Which of 11 crystals that contain tin comes to a Young's modulus of 174.17 GPa, give or take 7.00 GPa? To find out, PBEsol calculations in VASP are run for one candidate at a time. For each candidate the mean nearest-neighbour distance is already known from earlier calculations, and these values are collected in the following table.

| candidate | mean nearest-neighbour distance (Å) |
|---|---|
| Cd2GeSnO6 (R3) | 1.987 |
| Sn2SeS (P4/mmm) | 2.927 |
| In2Sn (antifluorite) | 3.077 |
| Mg4TiSnO8 (F-43m) | 1.947 |
| Sn4TeSe2S (Pmmm) | 2.936 |
| LaSn2Pb (P4/mmm) | 3.382 |
| SiGe2SnO8 (Pm) | 1.866 |
| Ba2TaSnO6 (Fm-3m) | 2.210 |
| HgSnTeSe (Pmm2) | 2.838 |
| Hf2CoAuSn2 (R3m) | 2.593 |
| SnPb2Se2S (Immm) | 2.954 |

Earlier results for crystals that contain tin point to a tendency for the Young's modulus to be lower when the mean nearest-neighbour distance is larger, and the search makes use of this.

The calculation for HgSnTeSe, the first candidate, yields a Young's modulus of 43.47 GPa. To bring the result up, a crystal with a smaller mean nearest-neighbour distance is needed, and Cd2GeSnO6, with a mean nearest-neighbour distance of 1.987 Å, gives 206.64 GPa. By a linear estimate from the last two results, the target corresponds to a mean nearest-neighbour distance near 2.156 Å. The closest remaining candidate is Ba2TaSnO6 (2.210 Å), which yields 174.69 GPa. The answer is therefore Ba2TaSnO6, with 174.69 GPa, found in three runs.